We want to find the biaxial strain in the (001) plane at which the density of GeSnO4 (P2_1/c) reaches 6.58 g/cm³, within 0.01 g/cm³. We answer this with calculations using rigid-ion Morse in LAMMPS. The runs are limited to -0.8, 0, +0.8 and +1.6 %.

We start at 0 %. The result is 6.65 g/cm³. The value so far is too high. We know that stretching a crystal usually lowers its density. So the next run used +1.6 %. It gave 6.51 g/cm³. From the last two runs, a straight line puts the target near +0.80 %. We use +0.8 %, which is nearest. This gives 6.58 g/cm³. This is within the tolerance, and the search is finished.